Biaxial strain in the (100) plane required for a target density in SiGeSn2 (Pmm2)

At which biaxial strain in the (100) plane does the density of SiGeSn2 (Pmm2) reach 5.10 g/cm³, within 0.01 g/cm³? This is answered with r2SCAN calculations in VASP. Runs are available only at -0.75, 0, +0.75 and +1.5 %.

The search begins at 0 %, with a result of 5.04 g/cm³. The last result was too low. Given that stretching a crystal usually lowers its density, -0.75 % is chosen next. It yields 5.10 g/cm³. This meets the target of 5.10 g/cm³ within tolerance, so no further runs are needed.